Find the share of Si replaced by Ga that brings the lattice parameter a of NiPdSi2 (P2_1/m) to 5.4061 Å within 0.0060 Å. Calculations use MACE-MPA-0 in MACE 0.3.16. Restrict the search to 0, 6.25, 12.5 and 25 %, since these are the only settings at which runs can be carried out.

Run 1 at 6.25 %: 5.3907 Å.
This is too low, and one run does not show which way to go, so a second run is made at 12.5 %. It gives 5.4083 Å.
The result agrees with the target of 5.4061 Å within the tolerance, so no further runs are needed.